At which strain along [100] under uniaxial stress does the mean nearest-neighbour distance of Mn3Co2Ni7 (Pmmm) reach 2.443 Å, within 0.001 Å? You answer this with PBEsol calculations in VASP. You can run the calculation only at -2.25, -1.5, -0.75 and 0 %.

A first calculation at -1.5 % gives 2.448 Å.

So far the result is too high. We know that stretching a crystal usually moves its atoms apart. This tells us which side to search, and the next run uses -2.25 %, which gives 2.443 Å.

This lies within the tolerance, so the search stops.